To identify a crystal with a formation energy of −2.00 eV/atom (tolerance 0.10 eV/atom) among 11 crystals of space group Pmm2, candidates were calculated sequentially with MACE-MPA-0 in MACE 0.3.16. Values of mean nearest-neighbour distance for each candidate, from earlier calculations, are listed below.

| candidate | mean nearest-neighbour distance (Å) |
|---|---|
| ZrTiTa2O8 | 2.01 |
| NbWCN | 2.21 |
| Na2ZnGeO4 | 2.07 |
| Ca2ZrTiO6 | 2.01 |
| Ti2CN | 2.13 |
| ZrTaAl12WMo | 2.67 |
| ZnHgSeS | 2.47 |
| CsAlSO | 2.24 |
| RuWCN | 2.13 |
| ScInN2 | 2.27 |
| SrSn2PbO6 | 2.17 |

In earlier results for crystals of space group Pmm2, mean nearest-neighbour distance and formation energy mostly increase together. Candidates are chosen accordingly.

First run: ZnHgSeS, with a formation energy of −0.45 eV/atom.

Too high. Moving to a smaller mean nearest-neighbour distance, the next run is SrSn2PbO6 (mean nearest-neighbour distance 2.17 Å), with a result of −1.94 eV/atom.

This meets the target of −2.00 eV/atom, so the search ends with this crystal after two runs.